### Matching a wanted mean nearest-neighbour distance across crystals of space group C2

Which of 13 crystals of space group C2 has a mean nearest-neighbour distance of 2.23 Å, within 0.03 Å? We calculate the mean nearest-neighbour distance for one candidate at a time, with PET-OMat-S+D3(BJ) in UPET.

The mean atomic mass of every candidate is already known. The table lists it.

```
candidate,mean atomic mass (u)
Al3GaRu2,58.80
Zr3Ge3N8,43.12
ScInN2,46.95
Hg3TeS2,132.25
Mg6TeS5,36.14
Al3GaAg4Te4Se4,88.03
Zn5Te2S3,67.83
ZnGa4CdSe8,77.75
LaLuTa2O8,66.98
YSc2Ga3N6,39.34
Hg6TeS5,124.29
Zr3SiGe2N8,39.93
BaLaBiCl8,69.89
```

Among crystals of space group C2, a higher mean atomic mass mostly goes with a larger mean nearest-neighbour distance, as earlier results show. This guides our next pick. The search begins with Zr3Ge3N8, at a mean nearest-neighbour distance of 1.90 Å. The result lies below the target. The next candidate needs a higher mean atomic mass. We take BaLaBiCl8 (69.89 u) and get 2.88 Å. A straight line through the last two results puts the target at a mean atomic mass of about 52.13 u. ScInN2 comes nearest among those left, with 46.95 u. It gives 2.25 Å. This crystal fits the target of 2.23 Å. We end the search here.